Target: a density of 5.314 g/cm³ for BAs (zinc blende), within 0.020 g/cm³. Setting varied: biaxial strain in the (001) plane. Method: PBEsol in VASP. Values are available at -2.4, -1.2, 0, +1.2 and +2.4 %. Other settings have no entries.

We start at +2.4 %. This gives 5.044 g/cm³. So far the result is too low. We know that stretching a crystal usually lowers its density. This points to 0 %, which gives 5.222 g/cm³.

By a straight line through the last two points, the target lies at about -1.2 %. Nearest setting: -1.2 %. Result: 5.316 g/cm³. This is close enough to 5.314 g/cm³. The search is complete.